A transverse speed of sound of 2.98 km/s, to within 0.03 km/s, is wanted from among 10 crystals that contain cobalt. The transverse speed of sound is worked out in UPET with PET-OMat-S, one crystal at a time. The table lists the mean nearest-neighbour distance for each candidate, taken from earlier calculations.

```
candidate,mean nearest-neighbour distance (Å)
CdFeCoSb2P6O24 (R3),1.6145
Co2NiSiGe (P3m1),2.3508
Co7Pt (Fm-3m),2.5416
TiTaCo6 (P-6m2),2.4943
ScTaMnCo (P4mm),2.6399
Co6NiPt (P-6m2),2.4815
Al3Co3CuPt (P4mm),2.4803
Ti2CoCuSn2 (P3m1),2.5893
Mg2Co3Ni3C2 (P-4m2),2.0472
TiNbCoRu (P4mm),2.6320
```

Earlier results suggest a rule for crystals that contain cobalt. Those with a larger mean nearest-neighbour distance mostly show a lower transverse speed of sound, and the next candidate is picked accordingly.

The search starts with CdFeCoSb2P6O24, whose transverse speed of sound comes out at 3.43 km/s.

Since the value is too high, Mg2Co3Ni3C2 is chosen for its larger mean nearest-neighbour distance of 2.0472 Å. Its result is 3.51 km/s.

Mg2Co3Ni3C2 does not follow the guide: its result is further off. Mean nearest-neighbour distance alone does not decide the matter, and the search continues. Since the value is too high, Ti2CoCuSn2 is chosen for its larger mean nearest-neighbour distance of 2.5893 Å. Its result is 2.42 km/s.

A straight line through the last two results puts the target at a mean nearest-neighbour distance of about 2.3108 Å. Of those left, Co2NiSiGe comes nearest (2.3508 Å) and gives 3.02 km/s.

Linear estimate from the last two results: a mean nearest-neighbour distance of about 2.3667 Å. The closest remaining candidate is Al3Co3CuPt, at 2.4803 Å. It gives 2.99 km/s.

This crystal is the one sought. The search is complete after five runs.